**Matching a required mean nearest-neighbour distance within crystals of space group I-4m2**

Which of 9 crystals of space group I-4m2 has a mean nearest-neighbour distance of 2.41 Å, within 0.01 Å? The mean nearest-neighbour distance is calculated with SCAN in GPAW 26.7.0 for one candidate at a time. Each candidate's mean atomic mass is known in advance and appears in the following table.

```
candidate  mean atomic mass (u)
Al3As2P                    43.6
Zn3TeSe2                   80.3
TaSi                      104.5
Cd3TeSe2                  103.8
GaSi                       48.9
Mg3TeSe2                   59.7
SiPb                      117.6
Si2Ge                      42.9
SiGe                       50.4
```

Earlier results for crystals of space group I-4m2 show that those with a higher mean atomic mass mostly have a larger mean nearest-neighbour distance. This guides the choice of candidates. The first candidate is SiPb, with a mean nearest-neighbour distance of 2.86 Å. To bring the value down, the next candidate is Si2Ge, with a lower mean atomic mass of 42.9 u. Its result is 2.38 Å. A straight line through the previous two results reaches the target at a mean atomic mass of about 47.6 u. Calculating GaSi, the closest remaining candidate at 48.9 u, gives 2.58 Å. The last two results, joined by a straight line, point to a mean atomic mass of about 43.8 u. Al3As2P, with 43.6 u, is the closest remaining candidate and gives 2.42 Å. This crystal matches the target 2.41 Å, so the search stops here after four runs.